Using PBE+U in Elk, the minimum direct gap is calculated for candidates from 12 crystals of two elements in turn until one lies within 0.10 eV of 1.28 eV. The calculations use geometries relaxed earlier with PBE. The following table gives the known mean atomic mass of each candidate.

```json
[
  {"candidate": "BeS (zinc blende)", "mean atomic mass (u)": 21},
  {"candidate": "ZnTe (zinc blende)", "mean atomic mass (u)": 96},
  {"candidate": "ZnS (zinc blende)", "mean atomic mass (u)": 49},
  {"candidate": "ZnF2 (fluorite)", "mean atomic mass (u)": 34},
  {"candidate": "MgS (zinc blende)", "mean atomic mass (u)": 28},
  {"candidate": "ZnO (zinc blende)", "mean atomic mass (u)": 41},
  {"candidate": "CdF2 (fluorite)", "mean atomic mass (u)": 50},
  {"candidate": "TiO2 (rutile)", "mean atomic mass (u)": 27},
  {"candidate": "HgF2 (fluorite)", "mean atomic mass (u)": 80},
  {"candidate": "ZnS (wurtzite)", "mean atomic mass (u)": 49},
  {"candidate": "CdS (zinc blende)", "mean atomic mass (u)": 72},
  {"candidate": "ZnTe (wurtzite)", "mean atomic mass (u)": 96}
]
```

The candidates are crystals of two elements. For such crystals of two elements, earlier results link a higher mean atomic mass with a smaller minimum direct gap in most cases. The choice relies on this link.

The first calculation, for TiO2, yields a minimum direct gap of 2.04 eV. The value exceeds the target, so the search moves to a higher mean atomic mass. ZnF2, at 34 u, gives 4.44 eV. For ZnF2, the result departs from the rule of thumb and moves away from the target. Factors besides mean atomic mass play a role here. The search proceeds. Since the value is above the target, a crystal with a higher mean atomic mass is chosen next. This is ZnTe (zinc blende) (96 u), which gives 1.30 eV. This is within the tolerance. The search ends after three runs with this crystal.